Which biaxial strain in the (0001) plane gives ZnCdTe2 (P3m1) an in-plane stress of -2.765 GPa? We accept any result within 0.300 GPa. To find out, we run LDA calculations in CP2K. Only the following settings can be chosen for a run: -3, -1.5, +1.5 and +3 %.

Let us start with -1.5 %. The result is -1.417 GPa. The current value is too high. Here the physics helps, since more stretching needs more tensile stress. The next setting is therefore -3 %. It gives -2.950 GPa. This value lies within the tolerance. The search ends after two runs. If we interpolate between the runs, we can go one step further. Exactly -2.765 GPa would be reached near -2.82 %.